Which of the films with (100) faces has the work function we want?

Among 11 films with (100) faces, we want one whose work function comes to 4.238 eV, within 0.040 eV. The calculations use PBEsol in VASP, one candidate at a time. Here is the mean nearest-neighbour distance for each candidate, as found in earlier calculations:

```
candidate        crystal structure    film  mean nearest-neighbour distance (Å)
TaMoN2(100)                   Imm2   4.3 Å                                 2.10
Li3AlGa2O6(100)               C2/m   4.2 Å                                 1.90
TiSi(100)                     Cmmm  16.3 Å                                 2.61
Mn2Sb(100)                  P4/nmm   9.7 Å                                 2.51
NbWSi4(100)                   Cmmm   6.8 Å                                 2.57
TiMoSi2(100)                  Imm2   7.7 Å                                 2.51
CoPd(100)                     Pmmn   9.2 Å                                 2.43
Al3NiPtRh(100)                Amm2   8.5 Å                                 2.50
TiAl2Cu(100)                Pmn2_1   8.2 Å                                 2.58
Cs5Sr2Sb3(100)              I4/mmm   8.8 Å                                 3.57
RuPb2(100)                  rutile  10.1 Å                                 2.66
```

We can use a trend seen in earlier results for films with (100) faces. Those with a larger mean nearest-neighbour distance mostly have a smaller work function, which tells us where to look.

The first candidate is Li3AlGa2O6(100), which gives 5.016 eV.

Since the result is too high, the next candidate should have a larger mean nearest-neighbour distance. We take CoPd(100) (2.43 Å) and get 4.519 eV.

With a straight line through the last two results, the target should be at a mean nearest-neighbour distance of about 2.73 Å. Nearest to that among the rest is RuPb2(100), at 2.66 Å, which gives 3.958 eV.

If we draw a straight line through the last two results, the target falls at a mean nearest-neighbour distance of about 2.55 Å. The closest remaining candidate is NbWSi4(100) (2.57 Å), which gives 4.269 eV.

This is the one we were after, with the target of 4.238 eV met, and the search ends after four runs.